Strain along [001] under uniaxial stress needed for a given density in SrCuO2 (P4/mmm)

Search over strain along [001] under uniaxial stress for SrCuO2 (P4/mmm). Target density: 5.843 g/cm³ ± 0.007 g/cm³. Method r2SCAN, program unnamed. Runs are possible only at -1.5, -0.75, 0, +0.75 and +1.5 %.

The starting run, at +0.75 %, yields 5.747 g/cm³. As stretching a crystal usually lowers its density, a value that is too low calls for a step toward −0.75 %. That run gives 5.813 g/cm³. Straight-line estimate: −1.43 %. Next run at −1.5 %, the nearest available, returns 5.846 g/cm³. Close enough to the target of 5.843 g/cm³. Search finished.